Candidates from 10 crystals of space group Imm2 that contain nitrogen are calculated one by one with PBEsol in VASP 6.6.1 until one has a formation energy of -0.2763 eV/atom within 0.0500 eV/atom.

The volume per atom of each candidate, known from earlier calculations, is listed below.

| candidate | volume per atom (Å³) |
|---|---|
| Zr2NbCN2 | 11.62 |
| Hf2NbCN2 | 11.32 |
| TaCrN2 | 9.38 |
| Ga5AsP3N | 18.53 |
| Ti2NbCN2 | 9.92 |
| Ga5Sb4N | 24.23 |
| Zr3HfNbN5 | 11.43 |
| Ti2WCN2 | 9.69 |
| Al3As2N | 17.76 |
| Ga3AsPN | 17.56 |

Previous results for crystals of space group Imm2 that contain nitrogen link a larger volume per atom mostly to a higher formation energy, and the choice is based on this.

First, Zr2NbCN2 is calculated, giving -1.4547 eV/atom.

Too low. The next candidate has a larger volume per atom: Ga5AsP3N, at 18.53 Å³, gives -0.2923 eV/atom.

It is thus the crystal sought, identified after two runs.